# Finding the biaxial strain in the (10-10) plane that gives MgCd2S3 (P6_3mc) a chosen strain normal to the plane

At which biaxial strain in the (10-10) plane does the strain normal to the plane of MgCd2S3 (P6_3mc) come to 2.326 %, within 0.200 %? We determine this with r2SCAN in VASP 6.6.1. Calculations are possible at -2, -1, +1 and +2 % and at no intermediate or further settings.

The search begins at +2 %, where the result is -2.190 %. The current result is too low. It is known that a crystal that is stretched in a plane usually gets thinner across it. The search accordingly steps to +1 %, where the value becomes -1.103 %. A linear estimate from the last two runs places the target near -2.2 %. We run at -2 %, the closest setting available, and obtain 2.253 %. This lies within the tolerance of the target, so the search ends.